The question is this. At what share of Se replaced by S does the transverse speed of sound of BeSe (zinc blende) reach 3.79 km/s, within 0.09 km/s? We answer it with PBEsol calculations in VASP. Calculations can be run at 0, 25, 50, 75 and 100 %, and at no other setting.

A first calculation at 100 % gives 5.24 km/s. Starting at an extreme setting gave a value that was too high. Only one direction is now open. The next run uses 75 % and returns 4.60 km/s. On a straight line through the last two results, the target lies at about 43 %. At 50 %, the nearest available setting, we get 4.15 km/s. From the last two runs, a linear estimate gives roughly 30 %. The closest setting we can use is 25 %. There the value is 3.80 km/s. This meets the target of 3.79 km/s. We stop here.